To find the biaxial strain in the (001) plane at which the band gap of Cs2AgBiCl6 (Fm-3m) comes to 1.517 eV (within 0.007 eV), I did a series of vdW-DF-C09 calculations with SIESTA 5.4.2. Runs are possible at -2.25, -1.5, -0.75 and 0 % and at no setting in between.

Starting at 0 %, the calculation gave 1.663 eV. After the first result came back too high at an end of the range, the search could only go one way. -1.5 % was next in line and returned 1.565 eV.

The last two runs, joined by a straight line, point to roughly -2.23 %. I used -2.25 %, the closest available, and it gave 1.514 eV. That was close enough, so the search ended after three runs.